Finding the strain along [110] under uniaxial stress at which the volume per atom of La2PbS4 (I-42d) is 24.24 Å³, within 0.02 Å³, took several PET-MAD-S 1.6+D3(BJ) calculations in UPET, which I describe below. I should add that I can only run the calculations at -3, -1.5, 0, +1.5 and +3 % and at nothing in between.

The first setting was 0 %, with a result of 24.04 Å³. The value so far was too low, and since stretching a crystal usually gives it more volume, the next setting had to lie on the side that corrects this. I chose +3 %, which gave 24.29 Å³. I then tried +1.5 %, between 0 % and +3 %, since the target lies between the results at those two settings. The result was 24.17 Å³. No setting reached the target in the end. +1.5 % and +3 % are neighbours among the available settings, and 24.24 Å³ lies between their results, yet neither result falls within the tolerance. The closer of the two is +3 %, with 24.29 Å³, and a straight line between them reaches the target at about +2.4 %.

To keep things in one place, I have collected all of those runs below, in the order they were made.

```
strain (%)  volume per atom (Å³)
0                          24.04
3                          24.29
1.5                        24.17
```